We have 12 point defects in crystals that contain silicon and want one with a substitution energy of 1.1 eV, within 0.1 eV. The substitution energy is calculated for one candidate at a time, with LDA using CP2K.

For each candidate, the change in volume per atom is known from earlier calculations:

| candidate | crystal structure | defect | change in volume (%) |
|---|---|---|---|
| Si4Ge3C | R3m | P-doped, cell of 32 atoms | -0.4 |
| ZnCu2SiTe4 | I-42m | S-doped, cell of 32 atoms | -2.4 |
| CoNi3Si8 | Cmmm | As-doped, cell of 24 atoms | 1.9 |
| Si2Ge3Sn5 | R3m | Al-doped, cell of 30 atoms | -1.3 |
| Si5C3 | Pm | As-doped, cell of 32 atoms | 0.1 |
| Si3GeC2 | I-4m2 | As-doped, cell of 30 atoms | 0.6 |
| Si7Ge6C | R3 | Ga-doped, cell of 28 atoms | 0.4 |
| SiGeO4 | Cmmm | Ga-doped, cell of 24 atoms | 3.6 |
| ZnSiAsP | Cc | Ga-doped, cell of 32 atoms | 0.6 |
| Si2Ge2SnC | P3m1 | Sb-doped, cell of 24 atoms | 2.0 |
| Si2Ge5Sn | P3m1 | P-doped, cell of 32 atoms | -0.3 |
| SiP2 | Pa-3 | Ge-doped, cell of 24 atoms | 1.3 |

In earlier results for point defects in crystals that contain silicon, the change in volume per atom and the substitution energy have mostly risen together, so that a larger change in volume per atom usually means a higher substitution energy. We follow this pattern when choosing the next candidate.

1. We begin with Ga-doped ZnSiAsP. Its substitution energy comes out as 0.4 eV.
2. Below the target: a larger change in volume per atom is needed, and Ge-doped SiP2, at 1.3 %, gives 0.8 eV.
3. A linear estimate from the two most recent results suggests a change in volume per atom of roughly 1.8 %. The closest candidate left is As-doped CoNi3Si8, at 1.9 %, which yields 1.1 eV.

Since the result lies within the tolerance of the target, this is the crystal we were searching for.